Among 9 crystals that contain yttrium, we look for one with a band gap of 0.85 eV within 0.09 eV. LDA calculations in SIESTA 5.4.2 handle one candidate after the other.

Earlier calculations supply these values of the formation energy for the candidates:

| candidate | structure | formation energy (eV/atom) |
|---|---|---|
| YSc4N5 | C2/m | -2.493 |
| YN | rock salt | -2.336 |
| YAl2GaN4 | C2/m | -1.480 |
| Ca2YTaF12 | C222 | -4.066 |
| YIn3N4 | Cmmm | -0.733 |
| YNbO4 | Cmmm | -3.440 |
| Y2Ge2Te5 | P-3m1 | -0.802 |
| YAlPd | P-62m | -0.905 |
| Y2ScAl5N8 | P1 | -1.827 |

For crystals that contain yttrium, earlier results link a higher formation energy to a smaller band gap in most cases, and the choice of the next candidate follows this trend.

1. The search begins with Y2ScAl5N8, which gives 1.08 eV.
2. Too high, so we choose YAl2GaN4, whose formation energy is higher at -1.480 eV/atom. Its result is 1.71 eV.
3. The result for YAl2GaN4 moves away from the target, against the rule of thumb, so the formation energy is not all that counts. Since the value is too high, we move to a higher formation energy and calculate Y2Ge2Te5 (-0.802 eV/atom), which yields 0.87 eV.

This crystal reaches the target of 0.85 eV within the tolerance, and the search stops.